### Matching a target refractive index at 589 nm within crystals that contain oxygen

This report follows a search among 11 crystals that contain oxygen. The target is a refractive index at 589 nm of 1.81 within 0.04, and we calculate each candidate with SCAN in VASP 6.6.1.

The candidates and their minimum direct gaps, known from earlier calculations, appear in the table.

| candidate | structure | minimum direct gap (eV) |
|---|---|---|
| BaHfP2O8 | P-3m1 | 5.23 |
| LaAlO3 | R-3c | 4.53 |
| MgSiO3 | Cmcm | 6.03 |
| ScTaSn2O6 | Fm-3m | 2.20 |
| BaHfAs2O8 | P-3m1 | 4.55 |
| Ba3SnO4 | Amm2 | 2.70 |
| Ta2PbBi2O9 | I4/mmm | 3.03 |
| Ca2GeO4 | I4/mmm | 4.30 |
| BeO | P4_2/mnm | 8.14 |
| BaHfSb2O8 | P-3m1 | 3.06 |
| BaHfN2O8 | P-3m1 | 3.70 |

The search relies on earlier results for crystals that contain oxygen, in which a larger minimum direct gap mostly comes with a lower refractive index at 589 nm.

For Ta2PbBi2O9, the first candidate, we get 2.61. Too high. We therefore turn to BaHfP2O8, whose minimum direct gap is larger at 5.23 eV, and obtain 1.72. The linear estimate through the last two points is a minimum direct gap of 5.01 eV. The nearest candidate still open is BaHfAs2O8, with 4.55 eV. The result is 1.81. This crystal is the one the search looks for, so it ends here.